### Matching a desired ionisation energy within a set of films that contain gallium

We look for a crystal among 13 films that contain gallium whose ionisation energy is 4.44 eV, to within 0.07 eV. Each candidate is calculated in turn with PBEsol, using GPAW 26.7.0. These calculations start from structures that had previously been relaxed with PBE.

The table below gives the band gap of the candidates, as obtained in earlier calculations.

```
candidate          crystal structure                     film  band gap (eV)
Ga2O3(100)                      C2/m                   18.2 Å            1.9
GaAs(10-10)                 wurtzite                   14.0 Å            0.7
GaInBiAs(11-20)                  R3m                    8.9 Å            0.6
GaAlN2(11-20)                   P3m1                    9.5 Å            2.3
GaIn2N3(100)                  Cmc2_1                    5.2 Å            0.2
Al4GaAs5(100)                   Imm2                    8.1 Å            1.1
Sc2GaN3(10-10)                 P-3m1                   10.9 Å            1.0
CaGa2As2(11-20)                 R-3m                    8.1 Å            0.2
Ga3SbP2(110)                       –  12 Å, Sb at the surface            0.2
GaInAs2(11-20)                  P3m1                    8.4 Å            1.1
Al6Ga4Sb5As5(100)                  –   8 Å, Sb at the surface            0.6
Ga2SbAs(11-20)                  P3m1                   10.6 Å            0.7
GaIn2SbAs2(010)                 Imm2                   19.6 Å            0.2
```

Earlier results for films that contain gallium show that those with a larger band gap mostly have a higher ionisation energy. This guides the choice of the next candidate.

Starting with GaAlN2(11-20), we obtain an ionisation energy of 5.89 eV.

To bring the value down, we go to a smaller band gap. The candidate Al4GaAs5(100), at 1.1 eV, gives 5.32 eV.

Since the value is too high, the next candidate is GaInBiAs(11-20), with a smaller band gap of 0.6 eV. Its result is 4.37 eV.

This is the crystal that was looked for, so the search ends here.